Using PBE in the unnamed plane-wave code, I compute the maximum zone-centre phonon frequency without LO shift of one candidate after another among 9 crystals of space group I4/mmm until one is at 1074.49 cm⁻¹ to within 20.00 cm⁻¹.

The mean nearest-neighbour distance for every candidate is known from previous runs. Here they are:

| candidate | mean nearest-neighbour distance (Å) |
|---|---|
| Sc4InN5 | 2.239 |
| Ca4TaNbAl2O12 | 2.052 |
| NbAl2Ni | 2.675 |
| Ca2ZnN2 | 2.062 |
| CaPd2P2 | 2.498 |
| Sc4AlN5 | 2.149 |
| Sc4GaN5 | 2.198 |
| LaB2 | 1.934 |
| MnSi2 | 2.427 |

Previous results for crystals of space group I4/mmm link a larger mean nearest-neighbour distance with a lower maximum zone-centre phonon frequency without LO shift in most cases, and I choose the next candidate with that in mind. For Sc4InN5, the first candidate, the result is 617.27 cm⁻¹. To bring the value up I chose Ca4TaNbAl2O12, whose mean nearest-neighbour distance of 2.052 Å is smaller. Its result is 984.92 cm⁻¹. Too low. I moved to LaB2, whose mean nearest-neighbour distance is smaller (1.934 Å), and got 1086.34 cm⁻¹. Good enough: this crystal meets the target, and it took three runs.